## Strain along [001] under uniaxial stress required for a target transverse strain in In2BSb3 (Imm2)

The task is to find the strain along [001] under uniaxial stress at which the transverse strain of In2BSb3 (Imm2) reaches 0.811 %, within 0.080 %. This is determined by calculations with PET-MAD-S 1.6 in UPET. Runs are limited to -2.4, -1.2, +1.2 and +2.4 %.

Run 1 at +2.4 % gives -0.817 %. A crystal that is stretched in one direction usually shrinks across it, and the value so far is too low. The next run accordingly uses +1.2 % and yields -0.423 %. A straight line through the last two points meets the target at about -2.6 %, so the next run is at -2.4 %, the nearest available setting. It gives 0.826 %. This meets the target of 0.811 % within the tolerance, and the search stops here.